Screening crystals of two elements for a target minimum direct gap

Task: among 11 crystals of two elements, locate one whose minimum direct gap lies within 0.300 eV of 3.037 eV. Each candidate gets its own revPBE+D3(BJ) calculation in SIESTA. Earlier calculations give the volume per atom for each candidate, listed in the table below.

```
candidate           volume per atom (Å³)
SnO2 (rutile)                     12.752
CdSe (wurtzite)                   28.586
InSe (C2/m)                       25.334
BeO (wurtzite)                     6.893
MgSe (rock salt)                  20.086
RbH (rock salt)                   27.121
SrF2 (Pnma)                       15.326
AlN (wurtzite)                    10.277
Cs2O (R-3m)                       33.926
CdSe (zinc blende)                28.861
CdTe (zinc blende)                34.642
```

Among crystals of two elements, a larger volume per atom mostly goes with a smaller minimum direct gap, according to earlier results. The search uses this to pick candidates. We start with CdTe and get 0.940 eV. That is too low, so we move to a crystal with a smaller volume per atom: RbH, at 27.121 Å³. It gives 3.099 eV. This is the crystal we want, and the search ends.